### Which strain along [001] under uniaxial stress gives PtSnS4 (C2/m) the wanted band gap

The question is at which strain along [001] under uniaxial stress the band gap of PtSnS4 (C2/m) reaches 0.99 eV, within 0.01 eV. I answered it with PBE+D3(BJ) calculations in GPAW. The set of possible settings is fixed: -1.5, 0, +1.5 and +3 %.

At 0 %, the first calculation gives 0.97 eV.

This falls short of the target. A second run at −1.5 % is needed to see which way to move, and it gives 0.99 eV.

That result is within the tolerance of the target, which ends the search.